We are given 16 crystals that contain tin and need one with a formation energy of -0.3659 eV/atom, to within 0.0900 eV/atom. Candidates are calculated one by one using PBEsol in the unnamed code. Here are the candidates together with their volume per atom, taken from earlier calculations.

```
candidate      structure  volume per atom (Å³)
Si3Sn               Fmm2                 24.53
Si3Ge3SnC           Amm2                 19.68
Cd2SnPbS4           Cmmm                 22.10
SiGe2SnO8           Cmm2                  9.67
Co2Cu2AgAuSn2       Pmmm                 14.52
Si5Sn2C5              Cm                 18.08
CaCuAuSn2             P1                 22.35
Rh7Sn              Fm-3m                 14.14
SiSn                P3m1                 26.93
Lu5Sn3          P6_3/mcm                 25.37
SiGeSn2           P2_1/m                 27.70
InSn               Fd-3m                 25.98
Ru2SnPb3O9        P4/mmm                 12.65
SiGeSn2O8           Cmm2                 10.32
Hf3SnO8             Pmm2                 11.12
AuSn2           fluorite                 24.82
```

Earlier results for crystals that contain tin show that those with a larger volume per atom mostly have a higher formation energy. This guides the choice of the next candidate.

The first candidate is SiGeSn2, whose formation energy comes out as 0.0698 eV/atom.

To bring the result down, the search picks a crystal with a smaller volume per atom: AuSn2 (24.82 Å³). It gives -0.1488 eV/atom.

By a straight line through the two latest results, the target lies near a volume per atom of 21.96 Å³. Trying Cd2SnPbS4 (22.10 Å³) gives -0.4936 eV/atom.

The last two results, joined by a straight line, point to a volume per atom of about 23.11 Å³. Nearest among those left is CaCuAuSn2 (22.35 Å³), which yields -0.4288 eV/atom.

That result matches the target of -0.3659 eV/atom, and the search stops after four runs.